Search over pressure for a target mean nearest-neighbour distance in Ga2GeTe4 (R-3m)

For Ga2GeTe4 (R-3m), we searched for the pressure at which the mean nearest-neighbour distance equals 2.7453 Å to within 0.0009 Å, using LDA as implemented in CP2K. Runs could be performed only at 0, 1.5, 3 and 4.5 GPa.

The first run, at 3 GPa, gives 2.7393 Å. Our value is too low. We know that pressure usually brings the atoms closer together, so the next setting to try is 0 GPa, and it yields 2.7496 Å.

The linear estimate based on the last two runs is about 1.3 GPa. At 1.5 GPa, the nearest setting available, the result is 2.7456 Å. This is within the tolerance, so the search is complete.